At which share of Si replaced by Ge does the lattice parameter b of PtSi (Pnma) reach 3.6435 Å, within 0.0004 Å? Calculations with PET-OMat-S in UPET 0.3.1 answer this. Values are available at 0, 6.25, 12.5 and 25 %. Other settings have no entries.

At 12.5 %, the first run gives 3.6514 Å.

This is too high. One run does not show which way to go, so a second run is made at 0 %. It gives 3.6433 Å.

This matches the target of 3.6435 Å within the tolerance. The search stops after two runs.

By interpolation between the runs, the value 3.6435 Å lies at about 0.31 %.